Biaxial strain in the (110) plane and the mean nearest-neighbour distance of SiGe (zinc blende)

At which biaxial strain in the (110) plane does the mean nearest-neighbour distance of SiGe (zinc blende) reach 2.441 Å, within 0.002 Å? PBE calculations in VASP answer this. Calculations are available only at -1.2, 0, +1.2 and +2.4 %.

A first calculation at 0 % yields 2.423 Å.

The value so far is too low. Since stretching a crystal usually moves its atoms apart, the next run uses +2.4 %, which gives 2.440 Å. With this run the target of 2.441 Å is reached within the tolerance, after two runs in all.